# Mean nearest-neighbour distance of Ba2SrO3 (P-3m1) as a function of pressure

For Ba2SrO3 (P-3m1), the pressure is sought at which the mean nearest-neighbour distance equals 2.6944 Å, within 0.0020 Å. Calculations with PBE, carried out in GPAW, provide the answer. Calculations can be performed only at the following settings: 0, 1, 2, 3 and 4 GPa.

At 0 GPa, the starting point, the result is 2.7184 Å.

The value obtained so far is too high. Since pressure usually brings the atoms closer together, the next run is made at 2 GPa, which gives 2.6944 Å. The result is thus close enough to the target, and the search is complete after two runs.